**A screen of crystals of three elements for a target maximum zone-centre phonon frequency without LO shift**

The question is which of 12 crystals of three elements has a maximum zone-centre phonon frequency without LO shift of 581 cm⁻¹, within 20 cm⁻¹. The maximum zone-centre phonon frequency without LO shift is calculated for one candidate at a time with LDA in SIESTA.

The mean nearest-neighbour distance of every candidate is known from earlier calculations. It is listed below.

```
candidate                  mean nearest-neighbour distance (Å)
CsRe2P2 (I4/mmm)                                         2.627
CdSnPb (Fmmm)                                            3.047
InAuSn (I4/mmm)                                          2.843
SiPbO3 (cubic perovskite)                                1.996
VPBr (P-6m2)                                             2.438
GaAgSe2 (I-42d)                                          2.459
ScInN2 (R-3m)                                            2.247
NaAlGe (half-Heusler)                                    2.703
MgPbSe2 (R-3m)                                           2.828
ZnHgS2 (P-6m2)                                           2.437
Hg3SeS2 (P3m1)                                           2.539
Cu2TeSe (P-6m2)                                          2.570
```

Among crystals of three elements, a larger mean nearest-neighbour distance mostly goes with a lower maximum zone-centre phonon frequency without LO shift. This rule comes from earlier results. It is used to pick the next candidate.

For Hg3SeS2, the first candidate, the maximum zone-centre phonon frequency without LO shift is 300 cm⁻¹.

A result that is too low calls for a smaller mean nearest-neighbour distance. The candidate ScInN2 has 2.247 Å. It yields 594 cm⁻¹.

This is the crystal sought. The search stops after two runs.